# Which of the crystals of space group Cmcm had the wanted density

Among 12 crystals of space group Cmcm, one was sought with a density of 8.028 g/cm³, within 0.300 g/cm³. The rSCAN calculations, run in VASP, took one candidate at a time. The known mean atomic mass of the candidates is shown in the following table.

\begin{tabular}{lr}
\hline
candidate & mean atomic mass (u) \\
\hline
ReBiO4 & 77 \\
K2AgP & 54 \\
MoB & 53 \\
LaRe2SiC & 110 \\
K2AuP & 77 \\
NbB & 52 \\
YRe2SiC & 100 \\
BiSbO4 & 66 \\
Al3Sb2As & 67 \\
TiB & 29 \\
MgSiO3 & 20 \\
Re3B & 142 \\
\hline
\end{tabular}

Among crystals of space group Cmcm, a higher mean atomic mass had mostly gone together with a higher density in earlier results. The search made use of this.

1. NbB was calculated first. Its density came to 7.477 g/cm³.
2. Too low, and the search moved to a higher mean atomic mass, choosing K2AgP (54 u), which gave 3.212 g/cm³.
3. The result for K2AgP moved away from the target, against the rule of thumb, so the mean atomic mass was not all that counted. The search went on. Since the value was below the target, YRe2SiC was tried next, with a higher mean atomic mass of 100 u. The result was 10.740 g/cm³.
4. Too high, and the search moved to a lower mean atomic mass, choosing ReBiO4 (77 u), which gave 9.532 g/cm³.
5. Since the value was above the target, BiSbO4 was tried next, with a lower mean atomic mass of 66 u. The result was 8.058 g/cm³.

This crystal met the target, and the search ended there.